### Adjusting the strain along [0001] under uniaxial stress to set the volume per atom of Sc5GaN6 (P-6m2)

We determine, through calculations with r2SCAN in VASP, the strain along [0001] under uniaxial stress at which the volume per atom of Sc5GaN6 (P-6m2) equals 13.30 Å³ within 0.01 Å³. Only the settings -1.5, 0, +1.5 and +3 % were available for the calculations, and any answer must be drawn from them.

At 0 %, the initial run gives 13.11 Å³. The value so far was too low. Because stretching a crystal usually gives it more volume, the next run used +3 %, which gave 13.30 Å³. That is close enough to the target of 13.30 Å³, and the search is complete after two runs.